Which of 10 crystals of two elements has a band gap of 1.1 eV, within 0.1 eV? Candidates are calculated one by one, using vdW-DF-cx in Quantum ESPRESSO. The crystal structures were relaxed beforehand with r2SCAN+rVV10.

Each candidate's mean atomic mass is known in advance, as shown here.

| candidate | structure | mean atomic mass (u) |
|---|---|---|
| BN | P6_3/mmc | 12 |
| MoTe2 | P6_3/mmc | 117 |
| WTe2 | P6_3/mmc | 146 |
| SnS | Cmcm | 75 |
| BN | zinc blende | 12 |
| WSe2 | P6_3/mmc | 114 |
| BN | Fmm2 | 12 |
| BN | P-6m2 | 12 |
| BN | wurtzite | 12 |
| WS2 | P6_3/mmc | 83 |

Among crystals of two elements, a higher mean atomic mass has generally gone with a smaller band gap in earlier results, and the search is steered accordingly.

Starting with BN (P6_3/mmc), the band gap comes out at 4.2 eV. Being too high, this points towards a higher mean atomic mass. The candidate WS2, with a mean atomic mass of 83 u, gives 1.0 eV. This crystal meets the requirement, and no further candidates need checking.